Targeting a given mean nearest-neighbour distance within crystals of space group R-3m

The search covers 13 crystals of space group R-3m, looking for a mean nearest-neighbour distance of 2.286 Å with a tolerance of 0.030 Å. Each candidate is calculated separately with rev-vdW-DF2 in CP2K 2026.2.

The table gives the known mean atomic mass of every candidate.

| candidate | mean atomic mass (u) |
|---|---|
| ZrIN | 77 |
| Zr4NbN5 | 53 |
| CdI2 | 122 |
| Sn8Te4SeS3 | 102 |
| Pb5Te2Se3 | 153 |
| CdBr2 | 91 |
| Bi8Se9 | 140 |
| NaInBr4 | 76 |
| Li2HCl | 13 |
| YInN2 | 58 |
| NaInF4 | 36 |
| CdCN2 | 38 |
| NaInCl4 | 47 |

Earlier results show a trend among crystals of space group R-3m: the mean atomic mass and the mean nearest-neighbour distance mostly rise together, so a higher mean atomic mass points to a larger mean nearest-neighbour distance. The candidates are chosen accordingly.

Calculation starts with Pb5Te2Se3, whose mean nearest-neighbour distance comes out at 3.182 Å.

With the result above the target, the search moves to a lower mean atomic mass and takes NaInBr4 (76 u), which gives 2.808 Å.

The value is too high, which points to a lower mean atomic mass. The next candidate, NaInF4 at 36 u, gives 2.206 Å.

From a linear estimate, the target should correspond to a mean atomic mass of about 41 u. Next is CdCN2, whose mean atomic mass of 38 u is nearest to that, giving 1.530 Å.

The result for CdCN2 moved away from the target, against the rule of thumb, so the mean atomic mass is not all that matters. The search continues. Since the result falls short of the target, the next choice is Zr4NbN5, whose mean atomic mass of 53 u is higher. It yields 2.275 Å.

This crystal is the one sought, which ends the search after five runs.